Determination of the biaxial strain in the (11-20) plane that sets the phonon-limited electron mobility at 300 K normal to the strained plane of AlN (wurtzite)

At which biaxial strain in the (11-20) plane does the phonon-limited electron mobility at 300 K normal to the strained plane of AlN (wurtzite) come to 916.8 cm²/(V s), to within 10.0 cm²/(V s)? Calculations with r2SCAN in VASP are used to find out. Mobilities combine HSE06 bands (VASP) with GGA electron–phonon couplings (Quantum ESPRESSO). Permitted settings for the runs: -2.4, -1.6, -0.8 and 0 %.

The search starts at 0 %, with a result of 969.5 cm²/(V s). Starting from an end setting gave a result that is too high. The search therefore proceeds in the one direction left open, to -1.6 %, where the result is 846.2 cm²/(V s). The linear estimate is -0.68 %. The next run is therefore at -0.8 %, and it gives 914.7 cm²/(V s). The deviation from the target is within the tolerance, which ends the search.